The question for this part of the work was which of 11 crystals of four elements reaches a mean nearest-neighbour distance of 2.3841 Å, within 0.0300 Å. We answered it with PET-OMAD-S calculations in UPET 0.3.1, one candidate after another.

For each candidate we already had the mean atomic mass, as shown in the following table.

<table>
<tr><th>candidate</th><th>mean atomic mass (u)</th></tr>
<tr><td>ZnGeAsP (R3m)</td><td>60.98</td></tr>
<tr><td>Cs2HgGeCl6 (Amm2)</td><td>75.17</td></tr>
<tr><td>Sr2BBrN2 (R-3m)</td><td>48.99</td></tr>
<tr><td>Al3BSb2As2 (Amm2)</td><td>60.64</td></tr>
<tr><td>InAgSeS (R3m)</td><td>83.43</td></tr>
<tr><td>LaLu2ScS6 (Pmn2_1)</td><td>72.62</td></tr>
<tr><td>PdPtSiGe (Pm)</td><td>100.55</td></tr>
<tr><td>Mg4CuBi2Sb3 (Pm)</td><td>94.40</td></tr>
<tr><td>ZrSnPb2O6 (I4mm)</td><td>72.03</td></tr>
<tr><td>BaZrPI (R3m)</td><td>96.61</td></tr>
<tr><td>WMoCO (P3m1)</td><td>76.95</td></tr>
</table>

The selection was guided by the trend seen earlier for crystals of four elements, in which a higher mean atomic mass mostly comes with a larger mean nearest-neighbour distance.

The first candidate was BaZrPI, whose mean nearest-neighbour distance came out as 2.8331 Å. Since the value lay above the target, the next candidate was LaLu2ScS6, which has a lower mean atomic mass of 72.62 u, and its calculation returned 2.6127 Å. The result was too high. We therefore chose a candidate with a lower mean atomic mass, Al3BSb2As2 with 60.64 u, and obtained 2.3636 Å. This is the crystal that was sought, so the search ended here after three runs.